## Finding the right biaxial strain in its plane for the film height of MoTeSe (single layer)

We looked for the biaxial strain in its plane that brings the film height of MoTeSe (single layer) to 3.583 Å, with a tolerance of 0.005 Å, using r2SCAN in GPAW. Our choice was restricted to the settings we could actually run, which were 0, +1.2, +2.4 and +3.6 %.

We started at 0 % and got 3.620 Å. The value from the first run, at the extreme setting, was too high. With only one direction left to go, we moved on to +2.4 %. This run gave 3.551 Å. From a straight line through the last two runs we expect the target at about +1.3 %. The nearest setting is +1.2 %, giving 3.584 Å. This meets the target of 3.583 Å within the tolerance, which ends the search.